The task was to find which of 9 crystals of space group I4/mmm that contain aluminium had a maximum zone-centre phonon frequency without LO shift of 317.12 cm⁻¹, within 3.00 cm⁻¹. The maximum zone-centre phonon frequency without LO shift was calculated with PET-OMAD-S in UPET for one candidate at a time.

For each candidate, the mean nearest-neighbour distance was available from previous calculations. These values are listed here.

```
candidate,mean nearest-neighbour distance (Å)
TaAl3,2.708
AlTc2,2.600
TiTaAl2,2.791
TiAl4Cu,2.617
Al3W2,2.622
VAl3,2.640
NbAl2,2.736
Sc2AlN3,2.094
NbAl3,2.703
```

Previous results for crystals of space group I4/mmm that contain aluminium pointed to a lower maximum zone-centre phonon frequency without LO shift in those with a larger mean nearest-neighbour distance, and this served as the guide for the search.

The calculation for the first candidate, Al3W2, gave 360.63 cm⁻¹.

With the result too high, we chose NbAl3, whose mean nearest-neighbour distance of 2.703 Å was larger. Its calculation gave 336.85 cm⁻¹.

Drawing a straight line through the last two results gave a mean nearest-neighbour distance of about 2.770 Å for the target. We chose TiTaAl2, whose mean nearest-neighbour distance of 2.791 Å was nearest among those left, and obtained 317.36 cm⁻¹.

This crystal met the requirement, and no further candidates were checked.